We want to find the biaxial strain in the (0001) plane at which Hf2S (P6_3/mmc) has a volume per atom of 19.536 Å³, within 0.020 Å³. To find it, we use calculations with SevenNet-l3i5, carried out in SevenNet 0.13.0. Calculations are available only at the following settings: -2.4, -1.6, -0.8 and 0 %.

We start at −1.6 % and obtain 19.201 Å³. The value so far is too low. Since stretching a crystal usually gives it more volume, the next setting should lie on the side this indicates, so we try −0.8 %. It gives 19.359 Å³.

Taking the last two runs and joining them with a straight line, we expect the target at roughly +0.10 %. The closest available setting, 0 %, gives 19.524 Å³. This is within the tolerance of the target, so the search ends here.